Selecting from crystals with the half-Heusler structure by electron–phonon coupling constant

We search 8 crystals with the half-Heusler structure for one with an electron–phonon coupling constant of 0.248 to within 0.006, running PBEsol calculations in ABINIT one candidate at a time. Here is the Fermi velocity of each candidate, as found in earlier calculations.

\begin{tabular}{lr}
\hline
candidate & mean Fermi velocity (×10⁵ m/s) \\
\hline
MgNiSb & 6.81 \\
MgCuSn & 9.96 \\
MgAgSn & 9.95 \\
PtRhSi & 9.04 \\
InNiSb & 7.50 \\
ZnNiSb & 8.52 \\
CoPtSi & 5.52 \\
InNiSn & 9.18 \\
\hline
\end{tabular}

Earlier results give us a hint for crystals with the half-Heusler structure. Those whose Fermi velocity is higher mostly have an electron–phonon coupling constant that is larger, so we pick candidates with that in mind.

Our first calculation is for ZnNiSb, and it gives an electron–phonon coupling constant of 0.297.

Too high. We move to InNiSb, whose Fermi velocity is lower at 7.50 ×10⁵ m/s, and get 0.252.

With this result within the tolerance, we have found our crystal after two runs in total.